Locating the pressure that sets the Drude plasma energy of Ti (hcp)

We searched for the pressure at which the Drude plasma energy of Ti (hcp) equals 4.010 eV to within 0.006 eV. All runs used PBEsol as implemented in VASP 6.6.1. Calculations are available only at 0, 1.5, 3 and 4.5 GPa.

The starting point was 0 GPa, which gave 3.958 eV. Starting at the limit of the range, the first run gave too low a value. The remaining settings all lie on one side of it. Of these, 3 GPa comes next. Its run gives 4.045 eV. From the last two runs, a linear estimate puts the target at about 1.8 GPa. The run at the nearest setting, 1.5 GPa, yielded 4.009 eV. This meets the tolerance. In total, the search required three runs.